We look among 9 crystals that contain gallium for one with an effective hole mass of 0.200 mₑ, within 0.050 mₑ. The candidates are calculated one after the other with PBEsol, using VASP.

For each candidate, the band gap is already known from previous calculations. These values are collected below.

```
candidate   structure  band gap (eV)
VGa3O7            R3m          3.304
AlGa2BAs4          Cm          0.478
AlGaInP3         C222          1.422
Al2GaP3         I-4m2          1.454
Ga3B3As5N        P31m          0.987
YGa2BN4            Cm          1.120
CaZrGa2O6         R32          3.470
Al6GaInN8          Pm          2.447
Al3Ga3As5P         Cm          1.212
```

Within crystals that contain gallium, earlier calculations suggest that a larger band gap usually comes with a larger effective hole mass. That tendency guides which candidate is tried next.

1. The search begins with Al2GaP3, for which the calculation gives 0.296 mₑ.
2. That is too high, so the next candidate is a crystal with a smaller band gap: AlGaInP3, whose band gap is 1.422 eV. It gives 0.239 mₑ.

This is the crystal that was sought, so the search stops after two runs.